Let's find which strain along [0001] under uniaxial stress brings the elastic constant C44 of B2SbAs (R3m) to 85.86 GPa, within 0.70 GPa. The calculations use PBEsol in Quantum ESPRESSO 7.5. Runs exist for -3, -1.5, 0, +1.5 and +3 %. Those are the only settings we can pick from.

Starting at 0 %, the result is 92.05 GPa.

We're above the target, and from one run we can't see which way to go. The next run, at +3 %, gives 85.44 GPa.

So the result falls within the tolerance, and the search is finished after two runs.

Interpolating between the runs, we'd hit exactly 85.86 GPa at about +2.81 %.